Candidates from a set of 10 crystals that contain silicon are calculated one at a time with PBE in Quantum ESPRESSO, until one shows a minimum direct gap of 4.2 eV within 0.1 eV. The following table gives the formation energy of each candidate as obtained in earlier calculations.

| candidate | structure | formation energy (eV/atom) |
|---|---|---|
| Zr2HfSiO8 | I-4 | -3.25 |
| TiSiO4 | Pnc2 | -2.75 |
| Si5GeC4 | I-4 | 0.03 |
| Si3CO8 | C2/m | -1.71 |
| Si2Ge3Sn | Pmn2_1 | 0.06 |
| Ag6MoSiO8 | R3 | -1.03 |
| ZnSiN2 | R3m | -0.46 |
| Mg4SiSnO8 | F-43m | -2.46 |
| Zr2SiGeO8 | I-4 | -2.76 |
| HfSi5N8 | I-4 | -0.97 |

Earlier results for crystals that contain silicon show that those with a higher formation energy mostly have a smaller minimum direct gap, and this trend guides the choice among the candidates.

A first calculation for Mg4SiSnO8 gives 3.1 eV. Being below the target, this points to a crystal with a lower formation energy, and Zr2HfSiO8, at -3.25 eV/atom, yields 4.2 eV. This crystal meets the requirement, and no further candidates need checking.